Selection of a crystal from films that contain silicon by its work function

The question is which of 8 films that contain silicon has a work function of 4.380 eV, within 0.030 eV. The work function is calculated with PBEsol in Quantum ESPRESSO 7.5, one candidate at a time. The mean nearest-neighbour distance of each candidate is known from earlier calculations. The values are listed below.

<table>
<tr><th>candidate</th><th>crystal structure</th><th>film</th><th>mean nearest-neighbour distance (Å)</th></tr>
<tr><td>FeSi2(110)</td><td>fluorite</td><td>7.6 Å</td><td>2.3085</td></tr>
<tr><td>TiMoSi2(010)</td><td>P2_1/m</td><td>4.0 Å</td><td>2.5113</td></tr>
<tr><td>La2HgSi2Pb(010)</td><td>Imm2</td><td>9.1 Å</td><td>2.7454</td></tr>
<tr><td>Ni2SiGe(001)</td><td>P2_1/m</td><td>17.0 Å</td><td>2.2879</td></tr>
<tr><td>NbSiC2(10-10)</td><td>P6_3mc</td><td>13.9 Å</td><td>1.9208</td></tr>
<tr><td>ZrPtSi2(100)</td><td>Pmn2_1</td><td>8.1 Å</td><td>2.5252</td></tr>
<tr><td>TiTaSi2(010)</td><td>–</td><td>8 Å, Ta at the surface</td><td>2.6181</td></tr>
<tr><td>TiPdSi2(100)</td><td>Pmn2_1</td><td>5.9 Å</td><td>2.4870</td></tr>
</table>

Among films that contain silicon, a larger mean nearest-neighbour distance mostly goes with a smaller work function. Earlier results show this. The search uses it as a guide.

Run 1: TiTaSi2(010). Result: 4.002 eV.

The value lies below the target. So the next candidate should have a smaller mean nearest-neighbour distance. TiPdSi2(100) is chosen, at 2.4870 Å. Its result is 4.614 eV.

A straight line through the last two results puts the target at a mean nearest-neighbour distance of about 2.5371 Å. Among those left, ZrPtSi2(100) comes nearest, at 2.5252 Å. It gives 4.190 eV.

The last result is too low. A crystal with a smaller mean nearest-neighbour distance is next. This is TiMoSi2(010), with a mean nearest-neighbour distance of 2.5113 Å. It gives 4.360 eV.

The tolerance is met. This crystal is the result of the search.